## ScAl2InN4 (P2/m): steering its mean nearest-neighbour distance with the strain along [001] under uniaxial stress

Which strain along [001] under uniaxial stress brings the mean nearest-neighbour distance of ScAl2InN4 (P2/m) to 2.1063 Å, give or take 0.0008 Å? Runs with SevenNet-l3i5+D3(BJ) in SevenNet 0.13.0 settle it. The available runs cover 0, +0.8, +1.6 and +2.4 % and nothing in between.

Starting from 0 %, the calculation gives 2.0987 Å. It is known that stretching a crystal usually moves its atoms apart. With the current value too low, the search moves to +1.6 % and obtains 2.1113 Å. A linear estimate based on the last two runs lands at about +0.97 %, so the next run uses +0.8 %, the nearest available setting. It gives 2.1067 Å. This lies close enough to the target to end the search.